# The biaxial strain in the (010) plane required for a set strain normal to the plane in In4AsN3 (Amm2)

Problem: find the biaxial strain in the (010) plane for which the strain normal to the plane of In4AsN3 (Amm2) equals −1.608 % within a tolerance of 0.200 %. Calculations use PET-OMAD-S in UPET 0.3.1. Consider only -2, -1, +1 and +2 %, since runs at any other setting are not possible here.

The run at −2 % returns 1.868 %. With the value too high, the next setting is chosen on the side indicated by the fact that a crystal that is stretched in a plane usually gets thinner across it. This is −1 %, and the result is 0.886 %. Drawing a straight line through the last two results puts the target near +1.5 %. The closest setting available is +2 %. It gives −1.700 %. The tolerance is satisfied, and the search is complete.